**Screening of films that contain aluminium for a given surface energy**

The goal is a crystal with a surface energy of 0.705 J/m², within 0.030 J/m². The candidates are 8 films that contain aluminium. We compute them one after another with CHGNet 0.3.0+D3(BJ) in the chgnet package.

The table gives the mean nearest-neighbour distance of the candidates, taken from earlier calculations.

| candidate | crystal structure | film | mean nearest-neighbour distance (Å) |
|---|---|---|---|
| Ga3AlAs4(11-20) | P3m1 | 4.1 Å | 2.421 |
| AlSb(110) | zinc blende | 13.1 Å | 2.631 |
| Al4GaAs5(100) | Imm2 | 8.0 Å | 2.424 |
| AlGa4InN6(010) | Cm | 9.8 Å | 1.916 |
| TaAlO4(001) | P2/c | 7.3 Å | 1.868 |
| Al2GaAsP2(11-20) | P3m1 | 7.9 Å | 2.345 |
| Al2Ga2SbAsP2(010) | Cm | 6.0 Å | 2.378 |
| AlP(10-10) | wurtzite | 10.1 Å | 2.341 |

In earlier results for films that contain aluminium, a larger mean nearest-neighbour distance usually accompanies a lower surface energy. Candidates are chosen with this in mind.

1. The first candidate is AlSb(110). Its surface energy comes out as 0.534 J/m².
2. Since the value is below the target, we try Ga3AlAs4(11-20), with a smaller mean nearest-neighbour distance of 2.421 Å. This gives 0.538 J/m².
3. This falls short of the target. The next candidate has a smaller mean nearest-neighbour distance. We choose AlP(10-10), with 2.341 Å, which yields 0.733 J/m².

The target, 0.705 J/m², is thus met by this crystal. In total the search took three runs.